The aim is to find the share of As replaced by Sb at which CdSiAs2 (I-42d) has a bulk modulus of 63.47 GPa (within 0.90 GPa), using HSE06 calculations carried out with VASP. At 0, 25, 50, 75 and 100 %, and at no other setting, runs could be performed.

Starting at 75 %, the calculation yields 55.61 GPa. This is below the target, and since a single run does not show which direction to take, a second run follows at 50 %, giving 58.70 GPa.

A linear estimate from the last two points puts the target near 11 %, so the next run is at 0 %, the closest available setting. It yields 69.82 GPa. Joining the last two runs by a straight line gives an estimate of about 29 %, and the closest setting that can be used, 25 %, gives 63.96 GPa. With 63.96 GPa at 25 %, the target is met after four runs.